This search concerned the biaxial strain in the (001) plane needed for NbMo3As4 (Pm) to reach an in-plane stress of −1.9 GPa, within 0.2 GPa. The in-plane stress was calculated with PET-MAD-S 1.6, using UPET 0.3.1. Runs could be performed only at -1, -0.5, +0.5 and +1 %.

The search began at −0.5 %, which gave −0.9 GPa. The result up to this point had been too high. As more stretching needs more tensile stress, −1 % lay on the side that should correct this, and it gave −1.8 GPa. This met the target within the tolerance, which concluded the search.